## Finding the biaxial strain in the (001) plane that gives Cu2HgGeS4 (I-42m) a chosen volume per atom

The task is to find the biaxial strain in the (001) plane at which Cu2HgGeS4 (I-42m) has a volume per atom of 20.670 Å³, to within 0.020 Å³. The calculations use SevenNet-0 in SevenNet. Only the following settings are available for runs: -2, -1, 0, +1 and +2 %.

The run at 0 % comes first and gives 20.470 Å³.

Here stretching a crystal usually gives it more volume. With the value so far too low, that places the next run at +1 %, and the result there is 20.571 Å³.

The linear estimate from the last two runs is about +2.0 %. The nearest setting we can use is +2 %, and it yields 20.660 Å³.

That is within the tolerance, and the search is complete.